Calculations with VASP, using PBE, are performed candidate by candidate in order to find which of 10 crystals of space group Cmmm has a volume per atom of 11.722 Å³, within 0.300 Å³.

Each candidate's mean atomic mass is known from the outset and appears in the table that follows.

```
candidate,mean atomic mass (u)
Fe2CoCu,58.54
MnMoO4,35.81
TiTa2NbO8,52.56
GaHgO2,75.58
WMo3O8,49.97
YTi2Al3O9,27.31
GaAgO2,52.40
Sc2Al3BiO9,34.92
InSbTe2O2,87.30
Ho2Co3C6,52.61
```

The choice is guided by earlier results for crystals of space group Cmmm, in which the volume per atom is mostly larger where the mean atomic mass is higher.

We begin with YTi2Al3O9, which gives 9.994 Å³. The value lies below the target, and Sc2Al3BiO9, whose mean atomic mass of 34.92 u is higher, is tried next. The result is 10.200 Å³. Being too low, the result points towards a higher mean atomic mass. The choice falls on MnMoO4 (35.81 u), which gives 10.758 Å³. To raise the result, a candidate with a higher mean atomic mass is needed, and WMo3O8 (49.97 u) is calculated next, giving 11.246 Å³. The two most recent results, taken as lying on a straight line, indicate a mean atomic mass of approximately 63.78 u. Fe2CoCu, with 58.54 u, is closest to this and yields 11.573 Å³. This crystal therefore meets the requirement, and the search is complete.